# How the uniaxial strain along z can bring InPd (CsCl type) to a wanted shortest interatomic distance

At which uniaxial strain along z does the shortest interatomic distance of InPd (CsCl type) come to 2.823 Å, within 0.002 Å? This question is answered here with PBEsol calculations in the unnamed code. Only the settings -3, -2.5, -1, -0.5, 0, +0.5, +1, +1.5, +2.5 and +3 % were available for the runs.

The first run, at −1 %, gives 2.804 Å.

It is known that stretching a crystal usually moves its atoms apart. As the current value was too low, this pointed towards −0.5 %, and that run returned 2.808 Å.

A straight line through the last two runs reaches the target at about +1.38 %, so the next run was made at the nearest available setting, +1.5 %, which gives 2.827 Å.

From a linear estimate based on the last two runs, the target should be reached at about +1.08 %. Running at the nearest available setting, +1 %, gives 2.822 Å.

Since this result lies within the tolerance, the search was complete after four runs.

For reference, every run from this search is collected in the following table, in the order they were made.

| strain (%) | shortest distance (Å) |
|---|---|
| −1 | 2.804 |
| −0.5 | 2.808 |
| 1.5 | 2.827 |
| 1 | 2.822 |